**Finding the strain along [0001] under uniaxial stress that gives HfTaO4 (R-3m) its target mean nearest-neighbour distance**

Goal: find the strain along [0001] under uniaxial stress at which the mean nearest-neighbour distance of HfTaO4 (R-3m) reaches 2.154 Å, within 0.001 Å. We run PBEsol calculations in SIESTA. The only settings we can calculate are -1.5, -1, -0.5 and 0 %.

We start at 0 % and get 2.157 Å.

The value so far is too high. Since stretching a crystal usually moves its atoms apart, the next run moves to −1 %, which gives 2.150 Å.

We fit a straight line to the last two runs, which hits the target near −0.43 %. The run at −0.5 %, closest to that, gives 2.153 Å.

The result falls within the tolerance, and the search ends.